This memo tracks a search: for ZnGaAsS (R3m), what biaxial strain in the (0001) plane brings the volume per atom to 21.07 Å³ within 0.05 Å³? Each run uses HSE06 in the unnamed plane-wave code. Keep in mind that the calculations can only be done at -1.6, -0.8, 0, +0.8 and +1.6 %.

The first run, at +1.6 %, gives 22.10 Å³. So far the result is too high. We know that stretching a crystal usually gives it more volume, so that points to +0.8 % as the next setting. It gives 21.84 Å³.

A linear estimate from the last two points puts the target near -1.57 %, so we run the closest setting, -1.6 %, and get 21.06 Å³. That result is within the tolerance, which wraps up the search after three runs.